The question addressed was which of 8 crystals that contain aluminium attains a mean nearest-neighbour distance of 1.91 Å, within 0.02 Å. The mean nearest-neighbour distance was calculated successively for single candidates, using PBE with Quantum ESPRESSO 7.5. The table below gives the previously known mean atomic mass of each candidate.

```
candidate   structure  mean atomic mass (u)
Al2Cu       CdI2 type                 39.17
AlGa5Sb6         P3m1                 92.18
GaAlN2           P3m1                 31.18
Ti8Al4CN3       P-3m1                 34.06
AlCu2Rh        P4/mmm                 64.25
AlBSbP           Pmm2                 47.63
AlGa2InSe6         Cm                 75.51
Al5As2PN2         R3m                 34.37
```

In earlier results for crystals that contain aluminium, candidates with a higher mean atomic mass mostly showed a larger mean nearest-neighbour distance as well. The search is directed accordingly.

The calculations began with Ti8Al4CN3, whose mean nearest-neighbour distance came out as 2.28 Å. Since the last result was too high, a candidate with a lower mean atomic mass was taken. For GaAlN2 (31.18 u), 1.92 Å was obtained. This crystal is therefore the one that was sought, and the search is ended.